## Tuning the strain normal to the plane of Fe3Se2S (P4/nmm) by biaxial strain in the (001) plane

This search seeks the biaxial strain in the (001) plane for which Fe3Se2S (P4/nmm) has a strain normal to the plane of -1.83 %, with a tolerance of 0.20 %. Each run is a rev-vdW-DF2 calculation performed in VASP 6.6.1. Within this study, a crystal can be evaluated at -1.6, -0.8, +0.8 and +1.6 % only.

The first run, at -0.8 %, gives 0.87 %. So far the value is too high. It is known that a crystal that is stretched in a plane usually gets thinner across it. The search therefore moves to +0.8 %, and the result is -0.88 %. A linear estimate from the last two runs places the target near +1.67 %. The closest setting available is +1.6 %, which yields -1.77 %. With -1.77 % at +1.6 %, the target of -1.83 % is met. The search required three runs.